The question is at which biaxial strain in the (001) plane the strain normal to the plane of Ti3Zn (Pmm2) reaches −1.228 %, within 0.100 %. Calculations with PBE in VASP 6.6.1 answer it. Calculations are available only at -1.5, -0.75, +0.75 and +1.5 %.

A first calculation at +0.75 % yields −0.613 %.

The last value was too high. It is known that a crystal that is stretched in a plane usually gets thinner across it. We therefore try +1.5 %. With this setting the result is −1.198 %. That meets the target of −1.228 %. No further runs are needed.